For CdS (wurtzite), we look for the biaxial strain in the (0001) plane at which the maximum zone-centre phonon frequency without LO shift comes to 277.64 cm⁻¹, allowing 0.40 cm⁻¹ either way. We use PBE in Quantum ESPRESSO for each calculation. One practical point before we go on: calculations can be done only at -0.75, 0, +0.75 and +1.5 %.

The calculation at 0 % comes first and gives 280.24 cm⁻¹.

We are above the target, and one run is not enough to know the direction. So the next run is at +1.5 %, and it gives 275.09 cm⁻¹.

The linear estimate from the last two runs is about +0.76 %. The closest setting we can use is +0.75 %, which gives 277.57 cm⁻¹.

We have hit the target of 277.64 cm⁻¹ closely enough, so no more runs are needed. In total the search took three runs.